**Search for a target effective hole mass among crystals that contain mercury**

Which of 14 crystals that contain mercury has an effective hole mass of 0.63 mₑ, within 0.03 mₑ? To answer this, the effective hole mass is computed with PBEsol, using GPAW 26.7.0, for one candidate at a time. Earlier calculations give the minimum direct gap of each candidate, as listed in the following table.

```
candidate            minimum direct gap (eV)
In2HgTe4 (I-4)                           0.5
Zn5HgTe5S (Cm)                           0.5
TiHgB2O6 (R-3)                           2.5
Mg2CdHgTe4 (Cm)                          1.0
MgHg2PbS4 (P3m1)                         0.5
CaZnHgTe3 (P3m1)                         0.5
MgBeHg2Te4 (P3m1)                        0.3
Cs2HgI4 (P2_1)                           2.0
HgPb2Cl6 (I4/mmm)                        1.9
Mg5HgS6 (P3m1)                           1.4
Zn2Hg3Pb3Se8 (Cmm2)                      0.8
MgHgS2 (P6_3mc)                          0.8
BeHgS2 (P3m1)                            0.8
Rb2HgF4 (I4/mmm)                         3.5
```

The choice is guided by earlier results for crystals that contain mercury, in which a larger minimum direct gap was mostly accompanied by a larger effective hole mass.

For the first candidate, Rb2HgF4, the calculated effective hole mass is 0.84 mₑ. This is too high, so the next candidate should have a smaller minimum direct gap: TiHgB2O6, with 2.5 eV. It gives 0.96 mₑ. The calculation for TiHgB2O6 does not follow the expected trend and takes the result further from the target. This indicates that more than the minimum direct gap is involved, and the search carries on. Because the last result is too high, the search moves to a crystal with a smaller minimum direct gap, namely Mg5HgS6 (1.4 eV). The result is 0.49 mₑ. From the last two results, a linear estimate puts the target at a minimum direct gap of about 1.7 eV. The best match among the remaining candidates is HgPb2Cl6, with 1.9 eV. It gives 0.53 mₑ. The value falls short of the target. The next choice is Cs2HgI4, which has a larger minimum direct gap of 2.0 eV, and the calculation gives 0.62 mₑ. Since this result is within the tolerance of the target value, the search among the candidates is complete.